The aim is to find, among 13 crystals that contain phosphorus, one with a maximum zone-centre phonon frequency without LO shift of 309.99 cm⁻¹, within 30.00 cm⁻¹. Candidates are calculated one by one with PET-OMAD-S in UPET 0.3.1. For each candidate, the volume per atom from earlier calculations is as follows:

| candidate | volume per atom (Å³) |
|---|---|
| BaFe2P2 (I4/mmm) | 17.3 |
| BaHg2AsP (P4mm) | 29.4 |
| B2PN (R3m) | 8.7 |
| Ga2In5P7 (R3m) | 23.9 |
| LiAlPBr (R3m) | 23.5 |
| InBP2 (P3m1) | 17.6 |
| BeSnP2 (I-42d) | 19.5 |
| B5As2P2N (R3m) | 11.3 |
| K4PCl (R-3m) | 37.4 |
| Ta2NbMoP4 (Pmm2) | 15.1 |
| K2Zr2Au2PN3 (Fmm2) | 23.8 |
| CaGa2P2 (P6_3/mmc) | 20.5 |
| MoP (NiAs type) | 14.1 |

Within crystals that contain phosphorus, earlier results indicate that the maximum zone-centre phonon frequency without LO shift is mostly lower where the volume per atom is larger. This guides which candidate comes next.

The first candidate is BaFe2P2, with a maximum zone-centre phonon frequency without LO shift of 419.29 cm⁻¹. Too high, so the search moves to a larger volume per atom and takes CaGa2P2 (20.5 Å³), which yields 307.51 cm⁻¹. With this result, the crystal sought is found after two runs.